Target: a Young's modulus of 172.97 GPa, within 3.00 GPa, among 12 crystals that contain nickel. Candidates are computed in turn with EAM in LAMMPS. Earlier calculations already provide the mean nearest-neighbour distances of the candidates, shown here:

```
candidate            mean nearest-neighbour distance (Å)
Co2Ni3Cu3 (P4mm)                                    2.50
Fe2Co3Ni6Pt (Pm)                                    2.48
FeCo3Ni (Cm)                                        2.50
Ni2Pd2Pt3 (R3m)                                     2.65
CoNi2Pd (Pmm2)                                      2.54
Fe2CoNi (Pmmm)                                      2.51
Fe2Ni3Au3 (Pmmm)                                    2.61
Ti4NiCu5 (P4/mmm)                                   2.62
Fe6CoNi (Amm2)                                      2.46
Fe3Co3Ni2 (P2/m)                                    2.51
Fe2Ni3PdPt2 (Pmm2)                                  2.55
Fe4Co3Ni3Pd2 (P321)                                 2.54
```

For crystals that contain nickel, earlier results suggest that the Young's modulus is mostly lower where the mean nearest-neighbour distance is larger, so the choice follows the mean nearest-neighbour distance.

The first candidate, Fe2CoNi, gives 124.90 GPa. The result is too low. Next comes Fe6CoNi, whose mean nearest-neighbour distance is smaller (2.46 Å). It gives 181.83 GPa. The linear estimate from the last two results is a mean nearest-neighbour distance of about 2.47 Å. The closest remaining candidate is Fe2Co3Ni6Pt, at 2.48 Å: 175.57 GPa. With this result the search has found its crystal, after three runs.